# Candidates from crystals that contain germanium with a required estimated Vickers hardness

Which of 8 crystals that contain germanium has an estimated Vickers hardness of 5 GPa, within 1 GPa? To find out, we calculate the estimated Vickers hardness of one candidate after another with PBEsol in the unnamed plane-wave code.

Previous calculations have established the bulk modulus of each candidate. These values are collected here.

| candidate | bulk modulus (GPa) |
|---|---|
| Si5Ge7Sn2 (Imm2) | 70.1 |
| Si4GeC5 (I-4) | 214.4 |
| Si3Ge (C2/m) | 87.6 |
| Si7Ge5 (P3m1) | 83.5 |
| Si4GeSn2C5 (Cm) | 153.1 |
| SiGe4Sn3 (P-43m) | 57.7 |
| SiGe (C2/m) | 81.1 |
| Ge3C5 (P-43m) | 221.3 |

Since earlier results for crystals that contain germanium show that a higher bulk modulus mostly goes with a higher estimated Vickers hardness, the bulk modulus serves as a guide in this search. We start with Si3Ge, which gives 9 GPa. Since the value is too high, the next candidate is Si5Ge7Sn2, with a lower bulk modulus of 70.1 GPa. Its result is 7 GPa. To bring the value down, we go to a lower bulk modulus. The candidate SiGe4Sn3, at 57.7 GPa, gives 5 GPa. Since this is within the tolerance of the target, no further crystals need to be examined.